Choice of strain along [001] under uniaxial stress for a target transverse strain of LiI (rock salt)

Runs with PBEsol in Quantum ESPRESSO determine at which strain along [001] under uniaxial stress the transverse strain of LiI (rock salt) comes to -0.401 %, within 0.050 %. Runs can be made at -2, -1, +1 and +2 % and at no other settings.

The run at +1 % comes first and gives -0.218 %. The current value is too high, and a crystal that is stretched in one direction usually shrinks across it. The search therefore moves to +2 %, which yields -0.424 %. This is within tolerance of the target, -0.401 %, and the search ends after two runs.